## Finding the pressure that gives WPF (P-6m2) a target lattice parameter a

At what pressure does WPF (P-6m2) reach a lattice parameter a of 2.8094 Å, to within 0.0010 Å? Calculations with PBE+D3(BJ) in GPAW can settle this. The choice is limited to 0, 1, 2 and 3 GPa, so any answer has to be one of those.

A first calculation at 0 GPa comes out at 2.8126 Å. At this point the result is too high. The physics helps here: pressure usually shortens the lattice parameters. So 2 GPa is the sensible next step, and it returns 2.7995 Å.

The results at 0 GPa and 2 GPa fall on either side of the target. A run at 1 GPa, between the two, gives 2.8058 Å. So the search finishes without a setting that works. The target 2.8094 Å lies between the values for the adjacent settings 0 GPa and 1 GPa, and neither is within tolerance. 0 GPa is the nearer of the two at 2.8126 Å. Drawing a straight line between them gives an estimate of about 0.5 GPa.